Crystals that contain tantalum: selection by formation energy

One of 10 crystals that contain tantalum is to be found whose formation energy is -0.748 eV/atom, to within 0.100 eV/atom. PBE calculations in VASP treat one candidate at a time. From earlier calculations, the candidates have the following mean nearest-neighbour distances:

| candidate | mean nearest-neighbour distance (Å) |
|---|---|
| TaP2 (I4/mmm) | 2.68 |
| Ta3CrO8 (Immm) | 2.01 |
| Ta2NbMoP4 (Pm) | 2.48 |
| TaCo2Ag (Heusler) | 2.61 |
| TaIrSi2 (Pmn2_1) | 2.54 |
| TaVS5 (C2/m) | 2.24 |
| Ta4NbCrC4 (C2/m) | 2.16 |
| CaTa2O6 (P4_2/mnm) | 2.04 |
| Ta3Mn3Sb2 (Pmm2) | 2.60 |
| Ta2WN3 (P-6) | 2.08 |

Guide: among crystals that contain tantalum, earlier results link a larger mean nearest-neighbour distance with a higher formation energy in most cases.

First candidate: Ta3CrO8, with -2.553 eV/atom. Since the value is too low, the next candidate has a larger mean nearest-neighbour distance: Ta2NbMoP4, with 2.48 Å. Result: -0.785 eV/atom. With this result the target -0.748 eV/atom is met, and this crystal is the answer.